Using the unnamed code with PBEsol, I looked for the biaxial strain in the (111) plane at which the mean nearest-neighbour distance of CdO (rock salt) came to 2.3419 Å, allowing a deviation of 0.0010 Å. Runs were possible at -1.5, -0.75, 0, +0.75 and +1.5 % and at no other settings.

At +0.75 %, the first result was 2.3505 Å. Since stretching a crystal usually moves its atoms apart and the current value was too high, the next run went to -0.75 %. That run gave 2.3399 Å. Since the target fell between the values at -0.75 % and +0.75 %, I tried 0 %, which lies in between. That gave 2.3451 Å. The search ended without a match. 2.3419 Å lay between the results for the neighbouring settings -0.75 % and 0 %, yet both missed it by more than the tolerance. I reported -0.75 %, which gave 2.3399 Å, as the closest. Linear interpolation between the two put the target at roughly -0.46 %.